Among 10 crystals of space group I4/mmm, a crystal with a density of 11.983 g/cm³, within 0.300 g/cm³, was sought by calculating the density of one candidate after another with PBEsol in GPAW.

The mean atomic mass of each candidate is already known and is listed in the following table.

```
candidate  mean atomic mass (u)
Pt2Si                       139
Cs2FeCl4                     66
V2In                         72
LaRh2Si2                     80
La2CuO4                      58
YFe2Si2                      51
SiO2                         20
CuAg3                        97
Sr2TiI2N2                    72
TaGe2                       109
```

For crystals of space group I4/mmm, earlier calculations indicate that the density is mostly higher where the mean atomic mass is higher. The search made use of this.

For Cs2FeCl4, the first crystal calculated, the density is 3.758 g/cm³. The value being too low, the search turns to Pt2Si, which has a higher mean atomic mass (139 u). Its calculated value is 15.065 g/cm³. From the last two results, a linear estimate points to a mean atomic mass of about 119 u. Among the crystals not yet calculated, TaGe2 lies nearest, at 109 u, and gives 11.354 g/cm³. The search ended without a match. Taken together, the results and the rule that guided the search place the sought crystal at a mean atomic mass between 109 u and 139 u, yet none of the remaining candidates falls within that interval. The closest value obtained was that of TaGe2, at 11.354 g/cm³.